**Finding the pressure at which In2SeS (P-6m2) reaches a target lattice parameter a**

The goal is a lattice parameter a of 3.9004 Å for In2SeS (P-6m2), within 0.0020 Å, by adjusting the pressure. The runs below were done with PET-MAD-S 1.6+D3(BJ) in UPET 0.3.1. Runs can be set up at 0, 0.5, 1 and 1.5 GPa, but not at any setting other than these.

The first calculation is at 1 GPa and yields 3.9129 Å.

So far the result is too high, and because pressure usually shortens the lattice parameters, the search moves to 1.5 GPa. That run gives 3.9006 Å. That is within tolerance of the target, so the search stops here.